Which pressure brings the lattice parameter a of Mg2Ge (antifluorite) to 6.342 Å within 0.004 Å? r2SCAN runs in VASP decide it. The settings are limited to 0, 0.5, 1 and 1.5 GPa.

Start at 1.5 GPa, giving 6.299 Å.

Because pressure usually shortens the lattice parameters and the current value is too low, 1 GPa is tried next. It gives 6.316 Å.

The step went the right way but not far enough. 0.5 GPa gives 6.334 Å.

Not yet there, so further on to 0 GPa: 6.354 Å.

No setting meets the target. The target of 6.342 Å lies between the results for 0 GPa and 0.5 GPa, but neither is within tolerance. Closest is 0.5 GPa, with 6.334 Å. A straight line between the two results reaches the target at about 0.30 GPa.